Screening crystals of space group P-4m2 for a given value of entropy at 298 K

Which of 10 crystals of space group P-4m2 has an entropy at 298 K of 27 J/(K·mol of atoms), within 1 J/(K·mol of atoms)? The entropy at 298 K is calculated with PBEsol in Quantum ESPRESSO, one candidate at a time.

Earlier calculations give the following mean nearest-neighbour distance for each of the candidates.

```
candidate  mean nearest-neighbour distance (Å)
Ga2AsN                                  2.1325
ZnHgSe2                                 2.5046
InBAs2                                  2.2722
NbSiC2                                  1.9596
GaBAs2                                  2.2071
B2SbP                                   2.0640
MgZnSe2                                 2.4802
AlBAs2                                  2.2159
CdHgS2                                  2.5317
AlBN2                                   1.6928
```

In earlier results for crystals of space group P-4m2, a higher entropy at 298 K is mostly found together with a larger mean nearest-neighbour distance. This helps in picking the next candidate.

The first result is that of AlBN2: 7 J/(K·mol of atoms). This is below the target, and Ga2AsN is chosen next for its larger mean nearest-neighbour distance of 2.1325 Å. It yields 26 J/(K·mol of atoms). This matches the target of 27 J/(K·mol of atoms), so the search stops with this crystal.